Target lattice parameter a for Ti2TaCu3 (P3m1): search over pressure

The aim is to find the pressure at which Ti2TaCu3 (P3m1) has a lattice parameter a of 2.686 Å, to within 0.006 Å. Calculations use PBEsol in GPAW. We can run the calculation at 0, 5, 10 and 15 GPa, but not at any other setting.

Starting from 15 GPa, the calculation returns 2.643 Å. Setting 10 GPa is tried next and gives 2.672 Å. The choice follows from the last result being too low, since pressure usually shortens the lattice parameters. The change was in the right direction but too small. The next run, at 5 GPa, yields 2.704 Å. Neither 5 GPa nor 10 GPa meets the tolerance, although the target of 2.686 Å lies between their results and the two settings are neighbours. The closest result is 2.672 Å, from 10 GPa. Drawing a straight line between both results gives about 7.8 GPa for the target.